## Which of the crystals of space group P2/c that contain oxygen has the wanted maximum zone-centre phonon frequency without LO shift

The search covers 9 crystals of space group P2/c that contain oxygen, looking for a maximum zone-centre phonon frequency without LO shift of 793.9 cm⁻¹ give or take 2.0 cm⁻¹. Each candidate is calculated in turn, with PBEsol in the unnamed plane-wave code. Each candidate has a known bulk modulus from earlier calculations. They are as follows.

| candidate | bulk modulus (GPa) |
|---|---|
| LaTaO4 | 147.29 |
| TaGaO4 | 212.17 |
| ScNbO4 | 174.86 |
| ScTaO4 | 183.82 |
| TaInO4 | 180.53 |
| YNbO4 | 160.90 |
| NbTlO4 | 143.16 |
| NbBiO4 | 135.93 |
| NbGaO4 | 204.51 |

Among crystals of space group P2/c that contain oxygen, a higher bulk modulus has mostly gone with a higher maximum zone-centre phonon frequency without LO shift in earlier results. The search uses this as a guide, within crystals of space group P2/c that contain oxygen.

Starting with NbTlO4, the result is 755.9 cm⁻¹. Too low. The next candidate should have a higher bulk modulus, so TaInO4 (180.53 GPa) is tried. It gives 801.5 cm⁻¹. A straight line through the two latest results meets the target at a bulk modulus of about 174.30 GPa. ScNbO4 (174.86 GPa) is the nearest still untried, and it gives 806.8 cm⁻¹. This breaks the rule of thumb, as ScNbO4 lies further from the target. Bulk modulus is not everything, so the search carries on. Since the value is too high, YNbO4 is chosen for its lower bulk modulus of 160.90 GPa. Its result is 792.9 cm⁻¹. That result meets the target of 793.9 cm⁻¹, and the search stops after four runs.